Which of 14 crystals of space group P3_121 has a minimum direct gap of 1.464 eV, within 0.300 eV? Candidates are run in turn with HSE06@PBE in GPAW. Relaxation of the structures had been done separately with r2SCAN.

Values of mean atomic mass, available for all candidates, are given in the following table.

```
candidate	mean atomic mass (u)
InSbO4	50.1
HgTe	164.1
HgSe	139.8
HgS	116.3
BNO4	14.8
SiO2	20.0
InPO4	35.0
AlNO4	17.5
ZrO2	41.1
BSbO4	32.8
BPO4	17.6
BeF2	15.7
InNO4	32.1
AlAsO4	27.7
```

For crystals of space group P3_121, earlier results link a higher mean atomic mass to a mostly smaller minimum direct gap. The next candidate is chosen on that basis.

1. First candidate: SiO2. Calculated minimum direct gap: 8.094 eV.
2. Above target. The next candidate, HgSe, has a higher mean atomic mass of 139.8 u and returns 1.662 eV.

The search ends here with this crystal. Total: two runs.